Strain along [001] under uniaxial stress needed for a given volume per atom in HfCo2Si2 (I4/mmm)

For HfCo2Si2 (I4/mmm), the strain along [001] under uniaxial stress is sought at which the volume per atom comes to 13.006 Å³ (within 0.007 Å³). The runs use PBEsol in VASP. Runs are possible only at the following settings: 0, +0.8, +1.6 and +2.4 %.

First run: 0 %, giving 12.958 Å³.

+0.8 % is chosen next, because the value is too low and stretching a crystal usually gives it more volume. It gives 13.002 Å³.

This lies within the tolerance of the target, so no further run is needed. Total: two runs.